Exercise: searching crystals that contain nitrogen for a wanted effective electron mass

The task is to find, among 15 crystals that contain nitrogen, a crystal whose effective electron mass is 0.441 mₑ. A deviation of 0.020 mₑ is allowed. The calculations use revPBE in SIESTA, one crystal after another.

The table lists the minimum direct gap for each candidate. These values come from earlier calculations.

```
candidate  structure  minimum direct gap (eV)
ScAlGa2N4      P-42m                      2.7
YScAlN3         I4mm                      0.6
InBN2          P-4m2                      0.8
YScN2           P3m1                      2.2
Hf2SN2      P6_3/mmc                      2.0
InBN2           P3m1                      0.8
ZnSiN2          P3m1                      0.6
AlGaIn4N6         Cm                      0.3
ScInN2         P-4m2                      1.8
Nb3N5           Cmcm                      1.0
Sc2InN3        P-3m1                      2.2
YAlN2           P3m1                      2.3
AlGa5N6           Cm                      2.0
Ta3N5           Cmcm                      1.5
YGaN2           P3m1                      1.0
```

What do earlier results tell us? For crystals that contain nitrogen, the effective electron mass is mostly larger when the minimum direct gap is larger. We pick candidates with this in mind.

The first candidate is Sc2InN3. Its effective electron mass comes out as 0.516 mₑ. The result lies above the target. So we turn to Hf2SN2, which has a smaller minimum direct gap of 2.0 eV. Its value is 0.451 mₑ. This crystal meets the target of 0.441 mₑ. We stop after two runs.